Question: which strain along [0001] under uniaxial stress gives CdZnS2 (P3m1) a mean nearest-neighbour distance of 2.401 Å, within 0.001 Å? It is answered by runs with AM05 in SIESTA 5.4.2. The setting must be one of -1, 0, +1 and +2 %, as no other runs are possible.

The first run, at 0 %, gives 2.396 Å.

So far the result is too low, and stretching a crystal usually moves its atoms apart. This points to +1 % as the next setting. It gives 2.401 Å.

This is within the tolerance, so the search ends here.